**Screening crystals that contain aluminium for a target band gap**

One candidate at a time, LDA calculations in CP2K give the band gap of 9 crystals that contain aluminium, until one reaches 1.30 eV within 0.10 eV. Before these calculations, all structures had been relaxed with PBE.

Already known for every candidate is the mean atomic mass, listed here:

| candidate | structure | mean atomic mass (u) |
|---|---|---|
| Sc2AlIn3N6 | P1 | 45.4 |
| AlCo2Ag2As | P3m1 | 72.6 |
| AlGaO3 | R3c | 28.9 |
| Al4As3P | Cm | 45.5 |
| YScAlN3 | C2/m | 33.8 |
| Al4GaAsP4 | Cm | 37.6 |
| Al2CO | P-6m2 | 20.5 |
| Al3SbAs2 | Imm2 | 58.8 |
| YAlO3 | R32 | 32.8 |

Among crystals that contain aluminium, a higher mean atomic mass mostly goes with a smaller band gap, according to earlier results. This guides the choice of candidates.

Calculation of Sc2AlIn3N6 comes first and gives 1.66 eV. With the value too high, Al4As3P follows, with a higher mean atomic mass of 45.5 u. It yields 1.51 eV. To lower the result, the search moves to a higher mean atomic mass, choosing Al3SbAs2 (58.8 u). Its result is 1.13 eV. The search ends without a match. Based on the results so far and the rule that guided the search, the wanted crystal should have a mean atomic mass between 45.5 u and 58.8 u, but none of the untried candidates falls in this range. The closest result came from Al3SbAs2, with 1.13 eV.